Calculations with r2SCAN in the unnamed plane-wave code serve to establish the pressure at which ScB2 (P6/mmm) attains a density of 3.682 g/cm³, within 0.006 g/cm³. The available runs are restricted to the settings 0, 1.5, 3 and 6 GPa.

The initial run is made at 0 GPa and gives 3.666 g/cm³. As the current value is too low and pressure raises the density, the search moves to 3 GPa. The result there is 3.721 g/cm³. From the last two runs, a linear estimate puts the target at approximately 0.9 GPa. The next run is therefore at 1.5 GPa, the nearest setting available, and gives 3.694 g/cm³. Neither 0 GPa nor 1.5 GPa, which are neighbours among the available settings, gives a result within the tolerance, although the target of 3.682 g/cm³ lies between them. The nearest is 1.5 GPa with 3.694 g/cm³. Interpolating linearly, the target would be reached at about 0.9 GPa.

The following table summarises every run in the order in which it was carried out.

| pressure (GPa) | density (g/cm³) |
|---|---|
| 0 | 3.666 |
| 3 | 3.721 |
| 1.5 | 3.694 |